Determination of the pressure that yields a target Fermi velocity in TiMo (R-3m)

We determine the pressure at which the Fermi velocity of TiMo (R-3m) reaches 4.357 ×10⁵ m/s to within 0.007 ×10⁵ m/s, using r2SCAN calculations performed with VASP 6.6.1. The set of settings at which runs were possible comprises 0, 1.5, 3 and 6 GPa and no others.

At 0 GPa, the first result is 4.280 ×10⁵ m/s. A result that is too low at the outermost setting leaves only one direction open. The subsequent run therefore used 1.5 GPa, for which the value was 4.318 ×10⁵ m/s.

A linear estimate based on the last two runs places the target near 3.0 GPa. The closest available setting is 3 GPa, which yields 4.356 ×10⁵ m/s. This value lies within the tolerance, and the search therefore ends after three runs.